KScTi2O6 (Pmm2): adjusting pressure to reach a required density

We seek the pressure for which the calculated density of KScTi2O6 (Pmm2) equals 4.07 g/cm³ within 0.03 g/cm³. All runs use SevenNet-l3i5 in SevenNet. The admissible settings are 0, 5, 10 and 15 GPa, and no values between them are computed.

We begin at 0 GPa, which yields 3.56 g/cm³. So far the value is too low. It is known that pressure raises the density. The search therefore moves to 10 GPa, with the result 3.92 g/cm³. A linear estimate gives about 14.2 GPa. The next run uses the nearest available setting, 15 GPa, and yields 4.08 g/cm³. This is within the tolerance, so the search ends.